## Finding the biaxial strain in the (0001) plane that gives MgCl2 (R-3m) the right minimum direct gap

The aim here is to find the biaxial strain in the (0001) plane at which the minimum direct gap of MgCl2 (R-3m) reaches 5.43 eV, within 0.02 eV. Calculations with PBE+D3(BJ) in Quantum ESPRESSO provide the answer. Because runs can only be performed at 0, +1, +2 and +3 %, the question comes down to choosing among these settings.

Starting at 0 %, the calculation returns 5.56 eV. The search began at the edge of the range, where the result turned out too high. That narrowed the options to settings on one side only, and the following run, with +1 %, gives 5.42 eV. This result is close enough to the target of 5.43 eV, and the search stops. Judging by interpolation between the runs, exactly 5.43 eV lies at around +0.93 %.